Adjusting biaxial strain in the (0001) plane to reach a target mean nearest-neighbour distance in In3AsP2 (P3m1)

This search looks for the biaxial strain in the (0001) plane that brings the mean nearest-neighbour distance of In3AsP2 (P3m1) to 2.547 Å within 0.001 Å. All runs use PBEsol in VASP. We can run the calculations at -1.5, -1, -0.5 and 0 %, and at no other settings.

A first run at 0 % comes out at 2.559 Å.

So far the result is too high. It is known that stretching a crystal usually moves its atoms apart. Following this, the search moves to -1 % and obtains 2.553 Å.

Not far enough yet. Continuing in the same direction to -1.5 % gives 2.547 Å.

This lies within the tolerance, so the search ends here.